# Target change in volume per atom of Ga3AlAs4 (Amm2) and the corresponding pressure

The aim is to establish, by GFN1-xTB calculations in tblite 0.8.0, the pressure at which the change in volume per atom of Ga3AlAs4 (Amm2) equals -6.6 % to within 0.4 %. The settings that can be calculated are 2, 4, 6 and 8 GPa. Values in between cannot be run.

At 4 GPa the result is -5.6 %. This is too high, and a single run does not show which way to go, so a second run was made at 8 GPa. It gives -9.7 %.

The target lies between the results at 4 GPa and 8 GPa, so the next run was at 6 GPa, between them. It gives -7.8 %. No available setting is acceptable. The results for 4 GPa and 6 GPa, adjacent in the range, lie either side of the target of -6.6 % but both outside tolerance. 4 GPa gives the nearer value, -5.6 %, and linear interpolation suggests about 4.9 GPa.